The aim was to find the number of layers at which the band gap of MoS2 (P6_3/mmc) reached 1.9 eV, within 0.1 eV. This was done with HSE06@PBE calculations in GPAW. The structures used here had previously been relaxed with rev-vdW-DF2. The calculations were restricted to the settings 1, 2, 3 and 4 layers, and no other values were accessible.

The first run, at 1 layer, gave 2.4 eV.

Since the first run was at the limit of the range and gave too high a value, every remaining candidate lay on one side of it. The following run used 2 layers and returned 1.9 eV. Since this fell within the tolerance, the search stopped after two runs.